This page tracks a search through 13 crystals that contain zinc for a bulk modulus of 65.6 GPa within 1.0 GPa, with each candidate calculated separately in LAMMPS 22 Jul 2025 at the Stillinger-Weber level.

Earlier calculations already give the volume per atom of each candidate, as listed in the table below.

```
candidate,structure,volume per atom (Å³)
Zn3HgSe4,P-43m,23.98
Zn4Te2SeS,Amm2,24.91
Zn6TeSe5,P3m1,23.84
Zn5CdSe2S4,P3m1,21.61
ZnCdHg2S4,Amm2,23.66
Zn3CdSe4,P-4m2,23.93
ZnHg2S3,Imm2,23.19
Zn5SeS4,Imm2,20.51
Zn3HgTe2SeS,Cm,26.03
Zn2Cd2Te3Se,Fmm2,29.46
Zn3TeS2,R3,22.92
Zn5HgTe6,Pm,29.20
Zn2Hg4Te3S3,P3m1,26.73
```

For crystals that contain zinc, earlier results suggest that the volume per atom and the bulk modulus mostly move in opposite directions, so those with a larger volume per atom tend to have a lower bulk modulus. This guides the choice.

1. The search begins with Zn5CdSe2S4, at 80.6 GPa.
2. Because the result is too high, we choose Zn3HgTe2SeS next, whose volume per atom of 26.03 Å³ is larger. Its value is 67.5 GPa.
3. A straight line through the last two results puts the target at a volume per atom of about 26.67 Å³. Of the remaining candidates, Zn2Hg4Te3S3 comes nearest with 26.73 Å³, and it gives 65.7 GPa.

This is the crystal we were looking for, so the search ends here, after three runs.